### Finding the isotropic strain at which PtSe2 (CdI2 type) reaches a target shortest interatomic distance

For PtSe2 (CdI2 type), a shortest interatomic distance of 2.507 Å is wanted, within 0.002 Å. The isotropic strain that gives it is found from PBE+D3(BJ) calculations in the unnamed code. Only the settings -1.5, -1.03, 0 and +1.21 % are available for runs.

A first run at 0 % gives 2.526 Å. The present value is too high. The side to search is set by a known relation: stretching the lattice lengthens the bonds. Accordingly -1.5 % is used. It yields 2.507 Å. The tolerance is met, so no further runs are needed.